This search looked for the strain along [001] under uniaxial stress that gave Ga2In4As3P3 (Cm) a mean nearest-neighbour distance of 2.4668 Å, within 0.0005 Å. The mean nearest-neighbour distance was calculated with r2SCAN, using VASP. The only settings at which runs could be carried out were -2, -1, 0, +1 and +2 %.

I started at 0 %, which gave 2.4609 Å.

At this point the value was too low. From physics, stretching a crystal usually moves its atoms apart. Following this, +1 % was run next and gave 2.4637 Å.

From a straight line through the two most recent runs, the target lay at about +2.1 %. The next run was made at +2 %, the nearest available setting, and gave 2.4666 Å.

Since this lay within the tolerance, no further runs were needed, and three runs had been made in total.